**Pressure required for a target minimum direct gap in Ba2SnO4 (I4/mmm)**

Which pressure brings the minimum direct gap of Ba2SnO4 (I4/mmm) to 3.38 eV, within 0.01 eV? LDA calculations in FLEUR are made at several settings to find out. The crystal structures were relaxed beforehand with PBEsol. The available settings are limited to 0, 1.5, 3 and 4.5 GPa.

At 0 GPa, the first result is 3.08 eV. An end-of-range setting was used first. Its value was too low, and only one direction was left open. The next run, at 1.5 GPa, gave 3.18 eV.

A linear estimate points to roughly 4.5 GPa, so the next run is at the nearest setting, 4.5 GPa. It gives 3.38 eV. This meets the target of 3.38 eV within the tolerance, and the search stops after three runs.